### A target longitudinal speed of sound among crystals of three elements

Which of 8 crystals of three elements has a longitudinal speed of sound of 4.45 km/s, within 0.10 km/s? Calculations with PET-OMAD-S in UPET 0.3.1, one candidate at a time, can find out. Each candidate's mean nearest-neighbour distance has been calculated before, and the values are listed below.

```json
[
  {"candidate": "BaCaSi4", "structure": "P2/m", "mean nearest-neighbour distance (Å)": 2.615},
  {"candidate": "In2AsP", "structure": "Imma", "mean nearest-neighbour distance (Å)": 2.735},
  {"candidate": "B3PN2", "structure": "I-4m2", "mean nearest-neighbour distance (Å)": 1.662},
  {"candidate": "Ti3WSi4", "structure": "Pm", "mean nearest-neighbour distance (Å)": 2.464},
  {"candidate": "Mg5TeSe4", "structure": "I-4m2", "mean nearest-neighbour distance (Å)": 2.598},
  {"candidate": "TiTa3C4", "structure": "P4/mmm", "mean nearest-neighbour distance (Å)": 2.168},
  {"candidate": "Pb7SeS6", "structure": "C2/m", "mean nearest-neighbour distance (Å)": 2.951},
  {"candidate": "TaMoN2", "structure": "Pmma", "mean nearest-neighbour distance (Å)": 2.169}
]
```

Among crystals of three elements, a larger mean nearest-neighbour distance has mostly gone together with a lower longitudinal speed of sound in earlier results, and that pattern guides the search.

The search starts with Pb7SeS6, which gives 3.31 km/s.

To bring the value up, a crystal with a smaller mean nearest-neighbour distance is chosen: In2AsP, at 2.735 Å. It gives 4.13 km/s.

Going by a straight line through the last two results, the target should sit at a mean nearest-neighbour distance of about 2.651 Å. Next comes BaCaSi4 (2.615 Å), giving 5.41 km/s.

In the end, no crystal turned up. Between 2.615 Å and 2.735 Å is where the mean nearest-neighbour distance of the sought crystal ought to fall, according to both the rule behind the search and the values obtained so far, but every candidate not yet tried lies outside that band. The best near miss was In2AsP, at 4.13 km/s.